### Finding a crystal of a chosen transverse speed of sound among crystals that contain germanium

Sought: which of 10 crystals that contain germanium has a transverse speed of sound of 1.974 km/s, within 0.070 km/s. The transverse speed of sound is calculated with PET-OMat-S in UPET, one candidate at a time.

The candidates, with their known mean atomic mass:

```
candidate	structure	mean atomic mass (u)
VWSi2Ge2	Amm2	72.70
YHf3Mn3Ge6	P6mm	94.23
Si6Ge3Sn2C	Cm	52.99
IrRuSiGe	P2_1	98.50
WGe	WC type	128.24
W2MoSi4Ge2	Fmm2	80.14
Pt3IrSi2Ge2	Pm	122.36
Y2TiGe2	P4/mbm	74.19
Si2GeC2	Cm	30.56
Ge7Sn5	R3	91.83
```

Previous results for crystals that contain germanium indicate that a higher mean atomic mass mostly comes with a lower transverse speed of sound. Candidates were chosen with this in mind.

A first calculation, for YHf3Mn3Ge6, gives 2.518 km/s. Too high. Next comes IrRuSiGe, whose mean atomic mass is higher (98.50 u). Result: 1.966 km/s. This crystal meets the target. The search was completed in two runs.